For Al (fcc), the pressure is varied until the lattice parameter a is 3.818 Å within 0.009 Å. All runs use PET-MAD-S 1.6 in UPET. Runs are possible only at the following settings: 0, 4, 8 and 16 GPa.

First run at 4 GPa: 3.937 Å.

The value so far is too high. Since pressure usually shortens the lattice parameters, the next run uses 16 GPa, which gives 3.816 Å.

That is close enough to the target, so the search stops here.